Which biaxial strain in the (001) plane gives Si3Ge5 (Cm) a density of 3.940 g/cm³? The tolerance is 0.009 g/cm³. Runs with optB88-vdW in CP2K 2026.2 settle this. Each run must use one of the settings 0, +1, +2 and +3 %.

Run one is at 0 %. It gives 4.114 g/cm³. The result up to now is too high. The relevant fact is that stretching a crystal usually lowers its density. This points toward +1 %. At +1 % the value is 4.054 g/cm³. Drawing a straight line through the last two results gives about +2.9 %. The closest setting available is +3 %. It yields 3.940 g/cm³. The run at +3 % gives 3.940 g/cm³. This is close enough to 3.940 g/cm³. In total, three runs were needed.